### Screening crystals of 5 elements for a given value of formation energy

The formation energy of 16 crystals of 5 elements is calculated one by one with PBEsol in the unnamed code until one comes within 0.10 eV/atom of −2.26 eV/atom. The table below collects the volume per atom of the candidates, as found in earlier calculations.

```
candidate       structure  volume per atom (Å³)
CoPtIrRuSi8          Pmm2                 14.50
HfTiNbVO8              Cm                 12.29
ZrHfGeSnO8            I-4                 10.86
In2CuAgTe2Se2          C2                 28.35
Na3AgSb4Se7S           Cm                 24.31
Zn2Hg2TeSe2S          R3m                 25.91
ZnCd3Te2SeS            Cm                 28.51
ZrHfSi2SeS           Imm2                 17.14
RbLiTaNbO6            R3m                 12.82
BaSrZrHfO6       P4_2/mmc                 14.24
ZrTaNbVC4             R3m                 10.82
AlGa5As3P2N            Pm                 19.69
AlGa3In2Sb4As2         Cm                 28.45
Sc4AlGa2InN8         P2/m                 10.69
Rb2Pb2IBr2Cl3        Pmm2                 39.17
ZrHf2SnPb4O12        Amm2                 14.09
```

Since earlier results for crystals of 5 elements show a larger volume per atom mostly going with a higher formation energy, the volume per atom is used to guide the choice.

The search starts with RbLiTaNbO6, which gives a formation energy of −2.59 eV/atom. With the value too low, a candidate with a larger volume per atom follows. CoPtIrRuSi8, whose volume per atom is 14.50 Å³, gives −0.51 eV/atom. This is above the target, and ZrHf2SnPb4O12 is chosen next for its smaller volume per atom of 14.09 Å³. It yields −2.28 eV/atom. This crystal is the one that was looked for, and the search ends after three runs.